This part looks for the pressure that gives Ga2O3 (C2/m) a lattice parameter a of 12.649 Å, within 0.010 Å. All runs use GFN1-xTB in tblite. Calculations are only available at the following settings: 0, 1.5, 3 and 6 GPa.

We start at 0 GPa, which gives 12.694 Å. With the value too high at this point, the physics helps: pressure usually shortens the lattice parameters. Following that, the next setting is 3 GPa, which gave 12.592 Å. Drawing a straight line through the last two results puts the target at about 1.3 GPa. We run at 1.5 GPa, the closest setting available, and get 12.645 Å. That is within the tolerance, so the search stops here.